Which of 12 crystals of four elements has a bulk modulus of 57.0 GPa, within 6.0 GPa? We calculate the bulk modulus with MACE-MPA-0 in MACE, one candidate at a time. The starting point is the volume per atom of each candidate, which earlier calculations supply as follows.

```
candidate    structure  volume per atom (Å³)
SrTaNiAs2        I-4m2                  21.3
Sc2AgAuO4        P-6m2                  14.3
Co2PtRuSi8        Pmmm                  14.2
Zn3CdSeS3         Amm2                  22.5
Zr2InMo2Te8       Imm2                  28.7
AlGaSbP             Pm                  24.8
BaSrZr2O6         Pmm2                  15.1
Ba2ZrTiO6       P4/mmm                  14.2
TaCrMo2N4         P3m1                  10.0
La3Al2FeO9        Cmmm                  11.5
LaGaInPd          Cmmm                  23.5
TiV2Si2C5          R3m                  11.5
```

The choice of the next candidate follows a trend seen in earlier results for crystals of four elements: a larger volume per atom mostly comes with a lower bulk modulus.

For SrTaNiAs2, our first candidate, the calculation yields 71.3 GPa.

This result is too high, so we turn to a crystal with a larger volume per atom: Zn3CdSeS3, whose volume per atom is 22.5 Å³. It gives 58.6 GPa.

With this crystal the search reaches its goal. It takes two runs in all.